Task: find the share of Se replaced by S at which the lattice parameter c of Cd4TeSe3 (Cm) reaches 7.574 Å, within 0.010 Å. Calculations use PBEsol in VASP 6.6.1. We can run at 0, 33.3, 66.7 and 100 % and at no other setting.

Run 1 at 100 % gives 7.326 Å.

Too low on the first run, which used an end setting. The remaining settings all lie on one side. Next: 66.7 %. Result: 7.413 Å.

A straight line through the last two runs reaches the target at about 5 %. The nearest available setting is 0 %. It gives 7.571 Å.

The result is close enough to 7.574 Å. The search ends here, after three runs.